**Search among films that contain vanadium for a specified density of states near the Fermi level**

A density of states near the Fermi level of 0.275 states/eV per atom, within 0.040 states/eV per atom, was sought among 11 films that contain vanadium by calculating one candidate at a time with r2SCAN in the unnamed plane-wave code. Earlier calculations have provided the mean nearest-neighbour distance for each candidate. These values are given below.

| candidate | crystal structure | film | mean nearest-neighbour distance (Å) |
|---|---|---|---|
| V2C(11-20) | CdI2 type | 5.7 Å | 1.9600 |
| VO2(101) | P4_2/mnm | 9.5 Å | 1.7708 |
| V2In(100) | I4/mmm | 6.3 Å | 2.5025 |
| V4W3(101) | I4/mmm | 9.1 Å | 2.5444 |
| VRu(110) | CsCl type | 16.8 Å | 2.5288 |
| VNi3(100) | I4/mmm | 7.1 Å | 2.3969 |
| VIr3(111) | Cu3Au type | 11.0 Å | 2.5961 |
| VP(11-20) | NiAs type | 12.4 Å | 2.3359 |
| VB2(10-11) | P6/mmm | 7.8 Å | 1.8705 |
| VCoSi(010) | Pnma | 8.8 Å | 2.2772 |
| VWN2(100) | Imm2 | 8.4 Å | 2.0500 |

In the search, use was made of the tendency, seen in earlier results for films that contain vanadium, of a larger mean nearest-neighbour distance to go mostly with a higher density of states near the Fermi level. The search was begun with V2In(100), for which 1.228 states/eV per atom was obtained. Too high a result led to the choice of a crystal with a smaller mean nearest-neighbour distance, namely VO2(101) (1.7708 Å), which yielded 0.272 states/eV per atom. The result matches the target of 0.275 states/eV per atom, and the search among the crystals was ended.